Selecting among crystals that contain yttrium by heat capacity at 300 K

There are 12 crystals that contain yttrium to choose from. We look for one with a heat capacity at 300 K of 17.15 J/(K·mol of atoms), within 0.20 J/(K·mol of atoms), calculating one candidate at a time with PBEsol in Quantum ESPRESSO 7.5.

Previous calculations supply the volume per atom for all candidates. They are listed below.

| candidate | volume per atom (Å³) |
|---|---|
| YTaO4 (I4_1/amd) | 14.45 |
| Cs2NaYF6 (Fm-3m) | 18.26 |
| NaYSe2 (R-3m) | 24.93 |
| YZrB4 (Pmmm) | 10.90 |
| LiYTe2 (R-3m) | 27.43 |
| NaYO2 (R-3m) | 13.70 |
| RbYTe2 (R-3m) | 35.92 |
| YScCu2 (Heusler) | 18.25 |
| YCuO2 (P6_3/mmc) | 15.04 |
| YAl2Si2 (P-3m1) | 19.59 |
| YRh (CsCl type) | 19.38 |
| RbYO2 (R-3m) | 16.71 |

In earlier results for crystals that contain yttrium, the volume per atom and the heat capacity at 300 K mostly rise together, so a larger volume per atom points to a higher heat capacity at 300 K. This rule informs the choice.

A first calculation for NaYSe2 gives a heat capacity at 300 K of 24.56 J/(K·mol of atoms). The next candidate, YZrB4, has a smaller volume per atom of 10.90 Å³, since the last result was too high. It gives 17.10 J/(K·mol of atoms). This value is close enough to the target of 17.15 J/(K·mol of atoms). The search among the crystals ends here.